## Hg8Te7Se (Pmm2): biaxial strain in the (001) plane needed for a given in-plane stress

Goal: find the biaxial strain in the (001) plane at which the in-plane stress of Hg8Te7Se (Pmm2) reaches 0.83 GPa, within 0.09 GPa. Calculated with r2SCAN in VASP 6.6.1. We can compute at -2.4, -1.2, +1.2 and +2.4 % and at no other settings.

First calculation at -2.4 % gives -0.94 GPa. The result is too low. From physics, more stretching needs more tensile stress. So the search goes to +1.2 %. It gives 0.39 GPa.

From a straight line through the last two results: about +2.4 %. Nearest setting, +2.4 %, gives 0.79 GPa. The result is within the tolerance. The search is finished after three runs.